Which biaxial strain in the (001) plane brings the mean nearest-neighbour distance of Al2NiCu (P4/mmm) to 2.5133 Å? We accept anything within 0.0010 Å. To find out, we run PBE in VASP. The catch is that runs exist for -2, -1, 0, +1 and +2 % and for nothing in between.

First try: 0 %. That gives 2.5255 Å. The value came out too high. What we know is that stretching a crystal usually moves its atoms apart. So -2 % is the sensible next step. It gives 2.5139 Å. That is close enough to the target. The search took two runs.